**Mean nearest-neighbour distance of SiGe2Sn (Cm) as a function of share of Sn replaced by Pb**

At which share of Sn replaced by Pb does the mean nearest-neighbour distance of SiGe2Sn (Cm) reach 2.4450 Å, to within 0.0010 Å? Calculations with LDA in CP2K answer this. Runs are possible only at 0, 33.3, 66.7 and 100 %.

First run at 100 %: the result is 2.4648 Å. The first run used the setting at one end of the range, and its value was too high. Only settings on one side remain, so 33.3 % is next. It gives 2.4504 Å. On a linear estimate the target lies at about 8 %. The nearest setting that can be used is 0 %. It gives 2.4449 Å. This lies close enough to the target of 2.4450 Å, and the search stops after three runs.